The question addressed here is at which biaxial strain in the (0001) plane the mean nearest-neighbour distance of In2AsP (R3m) reaches 2.6247 Å, within 0.0020 Å, and calculations with MACE 0.3.16 at the MACE-MPA-0 level are used to answer it. Only the settings -2, -1, 0, +1 and +2 % are accessible to the calculations, which restricts the comparison to these points.

A calculation at +1 % provides the starting value of 2.6158 Å.

The result so far was too low, and since stretching a crystal usually moves its atoms apart, the next run used +2 %, which gave 2.6248 Å.

As this result falls within the tolerance around the target of 2.6247 Å, the search stopped at this point.

Exactly 2.6247 Å would, by interpolation between the runs, be attained near +1.99 %.